At which pressure does the volume per atom of Ba3WS6 (Fm-3m) come to 28.4 Å³, within a tolerance of 0.1 Å³? To answer this, a series of PBE calculations was run in ABINIT. Calculations are available only at 0, 1.5, 3, 4.5 and 6 GPa, so the answer can be given only in terms of these settings.

The first run, at 0 GPa, gives 29.3 Å³.
It is established that pressure lowers the volume per atom. As the value found up to this point is too high, the search continued at 3 GPa, where the calculation gave 27.8 Å³.
The last two runs, joined by a straight line, suggest that the target lies at about 1.8 GPa. The next run therefore uses 1.5 GPa, the nearest setting available, and gives 28.5 Å³.
The result is thus within the tolerance, which concludes the search after three runs.